Calculations with LDA in VASP are used to determine the biaxial strain in its plane at which GeSnSe4 (single layer) has an ionisation energy of 5.949 eV, within 0.010 eV. Runs can be carried out at 0, +0.8, +1.6 and +2.4 %, and at no other settings.

The first run, at 0 %, gives 5.870 eV.

Because the opening run at the extreme end of the range already produced a value below the target, the search could move in one direction only. At +0.8 % the result was 5.955 eV.

In total two runs were needed, as this result falls within the tolerance.

By interpolation between the runs, the value of exactly 5.949 eV corresponds to about +0.744 %.